## Adjusting the share of K replaced by Rb to reach a target mean nearest-neighbour distance in K3Cr2AgO8 (P-3m1)

A value of the share of K replaced by Rb is looked for at which the mean nearest-neighbour distance of K3Cr2AgO8 (P-3m1) lies within 0.004 Å of 1.978 Å. The calculations are done in MACE 0.3.16 with MACE-MPA-0. The choice of settings is limited, since a run can be set up only at 0, 33.3, 66.7 and 100 %.

First, the calculation is run at 33.3 %, giving 1.966 Å. This value is too low. From a single run it cannot be told in which direction to go, so a second run is made at 100 %. It gives 2.001 Å. By a linear estimate through the last two points, about 56 % would be needed. The run is therefore made at 66.7 %, the nearest available setting, and gives 1.988 Å. For the target of 1.978 Å, the two neighbouring settings 33.3 % and 66.7 % bracket the value, but each misses it by more than the tolerance. The closest result is therefore taken: 1.988 Å, obtained with 66.7 %. A linear estimate places the target at about 52 %.